## Which of the crystals that contain gallium has the wanted formation energy

Among 9 crystals that contain gallium, one is sought whose formation energy lies within 0.09 eV/atom of -0.53 eV/atom. Candidates are calculated one after the other, using r2SCAN in the unnamed plane-wave code. Earlier calculations provide these values of the volume per atom:

<table>
<tr><th>candidate</th><th>volume per atom (Å³)</th></tr>
<tr><td>Ga4Sn3Pb (I-42m)</td><td>23.788</td></tr>
<tr><td>AgGaS2 (R3m)</td><td>19.074</td></tr>
<tr><td>GaIn6P7 (R3m)</td><td>24.979</td></tr>
<tr><td>AlGa3B2P6 (Cm)</td><td>17.177</td></tr>
<tr><td>AlGaO3 (I4/mcm)</td><td>9.361</td></tr>
<tr><td>Sc2GaC2 (I4/mmm)</td><td>13.744</td></tr>
<tr><td>Al7Ga (P4/mmm)</td><td>16.029</td></tr>
<tr><td>AlGaBiAs (P3m1)</td><td>27.271</td></tr>
<tr><td>GaBO3 (R-3c)</td><td>8.567</td></tr>
</table>

Among crystals that contain gallium, those with a larger volume per atom mostly have a higher formation energy. The search uses this as a guide.

Ga4Sn3Pb is calculated first. It gives 0.17 eV/atom. Too high. AgGaS2 is chosen next for its smaller volume per atom of 19.074 Å³. The result is -0.48 eV/atom. That is close enough to -0.53 eV/atom. This crystal is the one looked for.